**HfTa2WC4 (R3m): finding the biaxial strain in the (0001) plane that gives a target volume per atom**

This study searches for the biaxial strain in the (0001) plane that brings the volume per atom of HfTa2WC4 (R3m) to 10.866 Å³, to within 0.020 Å³, using MACE-MPA-0 calculations in MACE. Runs can be performed at -3, -2, -1 and 0 %, and at no settings in between.

We start at 0 %, where the calculation yields 11.216 Å³.

At this point the result is too high. It is known that stretching a crystal usually gives it more volume. This points the search toward -1 %, where the value is 11.091 Å³.

From the last two runs, a linear estimate puts the target at about -2.8 %. The closest setting available is -3 %, and there the result is 10.857 Å³.

That value is close enough to the target of 10.866 Å³, and no further runs are needed.